**Finding the pressure at which RuMoN2 (R-3m) reaches a target lattice parameter c**

This section seeks the pressure that brings the lattice parameter c of RuMoN2 (R-3m) to 13.214 Å, within 0.006 Å. The calculations are done with LDA in SIESTA. Within this work, runs are possible at 0, 2, 4, 6 and 8 GPa and at no other settings.

The first run, at 0 GPa, gives 13.244 Å. It is known that pressure usually shortens the lattice parameters. With the present value too high, the next run therefore uses 4 GPa, which yields 13.179 Å.

The last two runs, joined by a straight line, place the target at about 1.8 GPa. At 2 GPa, the nearest setting to that, the result is 13.211 Å. Since this result is close enough to the target of 13.214 Å, the search ends.